Worked exercise: from a list of 15 crystals of space group R-3m, identify one with an elastic constant C12 of 101.7 GPa, give or take 5.0 GPa. The calculations use SevenNet-0 in SevenNet 0.13.0 and are done one by one.

For each candidate the mean nearest-neighbour distance has been calculated before, and the values are listed in the table.

```
candidate   mean nearest-neighbour distance (Å)
Mg2GaIn3O8                                 2.07
Nb7Pt6                                     2.67
Mg2Al3GaO8                                 1.95
KSbO2                                      2.48
Pb7Se3S4                                   3.04
CaPbS2                                     2.91
Hf4NbC5                                    2.30
CaZr4O8                                    2.19
CaGeS2                                     2.77
FePd                                       2.66
GaCuF4                                     2.06
CuPtO2                                     1.95
In2PTe                                     2.90
Mg6ZnSe7                                   2.74
Ca2AuBrO2                                  2.32
```

Among crystals of space group R-3m, a larger mean nearest-neighbour distance has mostly gone with a lower elastic constant C12 in earlier results, and this guides which candidate to try. The search opens with FePd, which gives 40.1 GPa. That is too low, so we turn to a crystal with a smaller mean nearest-neighbour distance: CaZr4O8, whose mean nearest-neighbour distance is 2.19 Å. It gives 60.9 GPa. Since the value is too low, we choose Mg2Al3GaO8, with a smaller mean nearest-neighbour distance of 1.95 Å, and obtain 115.6 GPa. Drawing a straight line through the two most recent results, we expect the target near a mean nearest-neighbour distance of 2.01 Å. The closest remaining candidate is GaCuF4, at 2.06 Å, which yields 117.3 GPa. The result for GaCuF4 moved away from the target, against the rule of thumb, so the mean nearest-neighbour distance is not all that counts. The search goes on. Since the value is too high, we choose Mg2GaIn3O8, with a larger mean nearest-neighbour distance of 2.07 Å, and obtain 102.3 GPa. So this is the crystal we were seeking, and no further candidates need be examined.